# Finding a crystal with a given band gap on the k-point mesh among crystals that contain aluminium

The target is a band gap on the k-point mesh of 0.71 eV with a tolerance of 0.10 eV, among 13 crystals that contain aluminium. Calculations use PBE+U in VASP 6.6.1, one candidate at a time. A gap below 0.1 eV counts as zero. The mean atomic mass of each candidate is already known:

| candidate | mean atomic mass (u) |
|---|---|
| Gd8Al3Co (P6_3mc) | 116.5 |
| Ba2AlCoO5 (Imma) | 49.0 |
| Gd2AlGe2 (C2/c) | 97.3 |
| Gd2Al4Ga8Pd (P4/nbm) | 72.4 |
| Gd2MgAl3 (P6_3/mmc) | 70.0 |
| Al3FeB6O15 (R3) | 17.7 |
| VAl2O4F (P3_2) | 23.5 |
| CrAlCd4O7 (P6_3/mmc) | 49.3 |
| VAl3Ag4O8 (R-3m) | 43.2 |
| Eu10Zn3AlRu6 (R3) | 117.5 |
| EuAl4Rh (Pmma) | 60.5 |
| RbAlFeF6 (Imma) | 31.4 |
| KAlCoF6 (Imma) | 26.6 |

In earlier results on crystals that contain aluminium, the band gap on the k-point mesh was mostly smaller for those with a higher mean atomic mass. This trend guides the choice.

CrAlCd4O7 is calculated first and gives 0.12 eV.

To raise the value, the next choice has a lower mean atomic mass: RbAlFeF6, with 31.4 u, giving 3.88 eV.

A straight line through the two latest results reaches the target at a mean atomic mass near 46.5 u. Ba2AlCoO5 has the closest mean atomic mass of the remaining crystals, 49.0 u, and yields 1.45 eV.

No untried candidate has a mean atomic mass between 49.0 u and 49.3 u, which is where the results and the search rule place the wanted crystal. The search therefore stops here. Of all results, the one for CrAlCd4O7 came closest, with 0.12 eV.